**Choice of thickness of a film with (010) faces for a target electron affinity in CsGeBr2Cl (Cm)**

At what thickness of a film with (010) faces does CsGeBr2Cl (Cm) have an electron affinity of 2.063 eV, to within 0.050 eV? I find out with calculations in GPAW, using HSE06@PBE. Before these calculations I relaxed the crystal structures with a different method, r2SCAN. The available settings are limited to 4, 8, 12 and 16 Å. No other settings can be run.

Beginning with 8 Å, I get 2.491 eV. Too high. To find the direction I need a second point, and at 4 Å I obtain 2.071 eV. This meets the target of 2.063 eV within the tolerance, so no further run is needed.